Which of these 15 crystals that contain lead has a band gap of 1.51 eV, to within 0.06 eV? We work through them one at a time with revPBE+D3(BJ) in CP2K 2026.2. The table below lists the volume per atom of each candidate, taken from earlier calculations.

| candidate | volume per atom (Å³) |
|---|---|
| BaPbO2 (Pma2) | 20.6 |
| CsPbBr3 (cubic perovskite) | 42.4 |
| InPbO2 (P4/mmm) | 16.5 |
| BaCa2PbO (P4/mmm) | 26.6 |
| KPbBr3 (cubic perovskite) | 41.2 |
| SnPbSbP (R3m) | 35.6 |
| Ge2SnPbAs2P2 (Cm) | 20.9 |
| InPbS2 (P4/mmm) | 24.0 |
| Hg2SnPbO5 (P3m1) | 15.9 |
| CdPbTeSe (P3m1) | 35.6 |
| RbPbBr3 (cubic perovskite) | 41.7 |
| InPbTe2 (P4/mmm) | 31.3 |
| Cd2PbSe2S (I-4m2) | 30.8 |
| Hg3Pb5Se4S4 (R3m) | 33.3 |
| TlPbBr3 (cubic perovskite) | 40.2 |

Among crystals that contain lead, a larger volume per atom mostly goes with a larger band gap, according to earlier results. This tells us where to look first.

1. First up is InPbO2, with a result of 0.00 eV.
2. Below target, so we go to CdPbTeSe, whose volume per atom is larger at 35.6 Å³. Result: 0.63 eV.
3. To bring the value up we choose a larger volume per atom: CsPbBr3 has 42.4 Å³ and gives 1.60 eV.
4. Drawing a straight line through the last two points, we expect the target near a volume per atom of 41.8 Å³. So we take RbPbBr3 (41.7 Å³) and get 1.55 eV.

This is within the tolerance, so the search ends with this crystal after four runs.